Among 10 crystals of space group P-1, one with a volume per atom of 11.30 Å³, within 0.08 Å³, was searched for by calculating candidates one by one with r2SCAN in VASP 6.6.1.

Known values of the mean atomic mass for all candidates are given in the following table.

| candidate | mean atomic mass (u) |
|---|---|
| AlAgPt2F12 | 47.1 |
| AlCuPt2F12 | 44.3 |
| Li3AlMo2As2O14 | 27.9 |
| V2GaBiO8 | 42.4 |
| Li3InMo2As2O14 | 31.9 |
| Zn2AsO5 | 35.7 |
| Si2GeSnO8 | 31.3 |
| Mg6ZnCdS8 | 36.3 |
| Li3GaMo2As2O14 | 29.8 |
| MgZn2CoF8 | 30.5 |

Among crystals of space group P-1, a higher mean atomic mass has mostly gone with a larger volume per atom in earlier results. The search was guided by this relation. With V2GaBiO8 as the first candidate, the volume per atom is 11.70 Å³. Being too high, the value calls for a lower mean atomic mass. For Mg6ZnCdS8, with 36.3 u, the result is 17.76 Å³. Contrary to expectation, Mg6ZnCdS8 brought the result further away. Other factors besides the mean atomic mass play a role, and the search goes on. With the value above the target, we turned to Li3AlMo2As2O14, whose mean atomic mass is lower at 27.9 u, giving 11.13 Å³. Assuming a linear relation between the last two points, the target corresponds to a mean atomic mass of roughly 28.1 u. Among the candidates left, Li3GaMo2As2O14 is closest at 29.8 u, and it yields 11.33 Å³. With this result within the tolerance, the crystal meets the target of 11.30 Å³, and no further candidates were examined.